The task: find the share of In replaced by Ga at which InN (zinc blende) has a transverse speed of sound of 4.196 km/s, to within 0.070 km/s. We compute with PBE in VASP 6.6.1. Only 0, 25, 50, 75 and 100 % are available as settings for the runs.

A first run at 25 % returns 3.050 km/s. This falls short of the target, and one point cannot tell the direction. A second run at 0 % gives 2.779 km/s. The last step went the wrong way, so we try 50 %, on the other side. It gives 3.349 km/s. Still short of the target, we step further to 75 %, which returns 3.711 km/s. The direction is right, the step too small. At 100 %, further on, we obtain 4.170 km/s. This matches the target 4.196 km/s within the tolerance, so no further run is needed. The search uses five runs.